## Which of the crystals of space group Fm-3m has the wanted effective electron mass

The question is which of 10 crystals of space group Fm-3m has an effective electron mass of 0.495 mₑ, within 0.010 mₑ. The effective electron mass is calculated for one candidate at a time with r2SCAN in the unnamed code.

Earlier calculations already give the minimum direct gap for every candidate. These values are collected in the following table.

| candidate | minimum direct gap (eV) |
|---|---|
| Ba2TaAlO6 | 4.137 |
| Cs2InAgF6 | 2.758 |
| ScTaPb2O6 | 3.071 |
| In2SiF6 | 4.085 |
| Cs2InAgCl6 | 1.604 |
| NaLaSn2O6 | 2.512 |
| KTi2BiO6 | 2.173 |
| Sr2HfPbO6 | 3.254 |
| Cs2InAgBr6 | 0.763 |
| Mg2TaAlO6 | 2.473 |

For crystals of space group Fm-3m, those whose minimum direct gap is larger have mostly had an effective electron mass that is larger as well, according to earlier results. That guides which candidate comes next.

The calculation for KTi2BiO6, the first candidate, gives 0.308 mₑ. Since the value is too low, a larger minimum direct gap is needed. Sr2HfPbO6 has 3.254 eV and gives 0.342 mₑ. The result is below the target. I turn to a crystal with a larger minimum direct gap, In2SiF6 (4.085 eV), which gives 0.532 mₑ. Summary after three runs: the search found no crystal. With 0.495 mₑ as the target, the search rule and the results in hand place the wanted minimum direct gap between 3.254 eV and 4.085 eV, and no remaining candidate has a value there. The closest result was 0.532 mₑ, for In2SiF6.